A target electron affinity among films with (11-20) faces

Search among 12 films with (11-20) faces for one with an electron affinity of 2.81 eV, with a tolerance of 0.10 eV. The electron affinity of each candidate is calculated in turn, with r2SCAN in VASP 6.6.1.

The table below collects the band gap of each candidate, known from previous calculations.

```
candidate          crystal structure             film  band gap (eV)
ScAlN2(11-20)                    R3m            8.2 Å          2.234
Si2Ge(11-20)                    P3m1  3.9 Å, H-capped          2.403
AlGa4P5(11-20)                   R3m            7.7 Å          1.551
Al3GaBiAs3(11-20)                R3m            6.2 Å          0.282
GaInO3(11-20)                    R3c            5.3 Å          1.817
ZnHgTeSe(11-20)                 P3m1           12.9 Å          0.979
MgHg2S3(11-20)                  P3m1            8.2 Å          1.679
Zn3Te2Se(11-20)                 P3m1            8.5 Å          2.215
NaNbO3(11-20)                    R3c            5.5 Å          3.772
SiGeSn2(11-20)                  P3m1  6.3 Å, H-capped          1.864
Ca2BrN(11-20)                   R-3m            7.3 Å          1.550
Al2SbAs(11-20)                   R3m           10.5 Å          0.833
```

Within films with (11-20) faces, earlier results mostly pair a larger band gap with a smaller electron affinity. The selection follows this.

1. First candidate: SiGeSn2(11-20), with an electron affinity of 3.26 eV.
2. Above target, so the next pick is Zn3Te2Se(11-20), whose band gap, 2.215 eV, is larger. Result: 3.38 eV.
3. The result for Zn3Te2Se(11-20) moved away from the target, against the rule of thumb, so band gap is not all that counts. The search goes on. With the value too high, Si2Ge(11-20) comes next for its larger band gap of 2.403 eV, and it gives 2.78 eV.

That matches the target within tolerance, and the search ends with this crystal.